Finding the biaxial strain in the (010) plane that sets the in-plane stress of ZrS2 (P2_1/c)

Goal: find the biaxial strain in the (010) plane that gives ZrS2 (P2_1/c) an in-plane stress of -1.1 GPa, to within 0.1 GPa. Each run is a PET-OMAD-S calculation in UPET 0.3.1. We can only run the calculations at -1.6, -0.8, +0.8 and +1.6 %.

First run: -0.8 %, giving -0.7 GPa.

The current value is too high, and more stretching needs more tensile stress. We therefore try -1.6 % and get -1.3 GPa. Between -1.6 % and -0.8 % there is no further setting to try. Their results enclose the target of -1.1 GPa, yet neither meets the tolerance. The best is -1.6 %, at -1.3 GPa. A linear estimate puts the target at about -1.33 %.